### Finding the pressure that gives Lu4PdGe8 (Pmm2) the wanted mean nearest-neighbour distance

For Lu4PdGe8 (Pmm2), I'm looking for the pressure that gives a mean nearest-neighbour distance of 2.70 Å ± 0.01 Å, using PBE in SIESTA. Calculations were possible at 0, 2.5, 5 and 10 GPa, and at no other settings.

Starting at 0 GPa gives 2.72 Å. Pressure usually brings the atoms closer together. Given that the value is too high, 2.5 GPa is the sensible next setting, and it gives 2.70 Å. This one is inside the tolerance, and the search ends with two runs.